The aim here is to find the share of As replaced by P that gives Al3Ga2InAs6 (Cm) a lattice parameter a of 15.01 Å within 0.03 Å. All calculations were done with r2SCAN in the unnamed code. Only 0, 16.7, 66.7, 83.3 and 100 % can be used as settings.

A first run at 83.3 % results in 14.64 Å.

The value is too low. Since one run alone does not indicate the direction, I tried 66.7 % next and obtained 14.73 Å.

A straight line through the last two runs reaches the target at about 15 %. The nearest available setting is 16.7 %, which gives 15.01 Å.

This is within the tolerance of the target, so I stopped the search here.